Calculations with r2SCAN in the unnamed code are used to determine the biaxial strain in the (001) plane at which ZrO2 (I4_1/amd) reaches a band gap of 4.353 eV, allowing a deviation of 0.020 eV. Calculations are available only at -1, 0, +1 and +2 %, so the answer can be given only in terms of these settings.

The search begins at 0 %, where the calculation yields 4.494 eV. The value lies above the target, but one run alone cannot show which way to go, and a second run at -1 % therefore follows. It gives 4.624 eV. A linear estimate based on the last two runs puts the target near +1.1 %. Since the closest setting available is +1 %, the run is made there, with a result of 4.364 eV. With this value inside the tolerance, the search is complete, having taken three runs in total.